### The lattice parameter a of LiS (P6_3/mmc) as a function of the share of S replaced by Se

We want to find the share of S replaced by Se at which the lattice parameter a of LiS (P6_3/mmc) reaches 4.1055 Å, within 0.0100 Å. To answer this, we run PBEsol calculations in VASP. For this question, results are available only for 0, 25, 50, 75 and 100 %.

A first run at 100 % gives a value of 4.1569 Å. Too high at the first, end-of-range setting. That leaves settings on one side only. The next, 75 %, gives 4.1044 Å. This is within the tolerance, so the search ends here.